Finding a target minimum direct gap for ZnCdTe2 (P3m1) by varying the strain along [11-20] under uniaxial stress

Using PBE in VASP 6.6.1, we calculate the minimum direct gap of ZnCdTe2 (P3m1) at several settings of the strain along [11-20] under uniaxial stress, looking for the one that gives 0.57 eV within 0.01 eV. Runs are available at -2.25, -1.5, -0.75 and 0 % and at no other settings.

We start at 0 % and get 0.63 eV. The value from the first run, made at the end of the range, is too high. The remaining settings all lie on one side, so -1.5 % comes next. It yields 0.57 eV. This result is close enough to the target, so the search stops after two runs.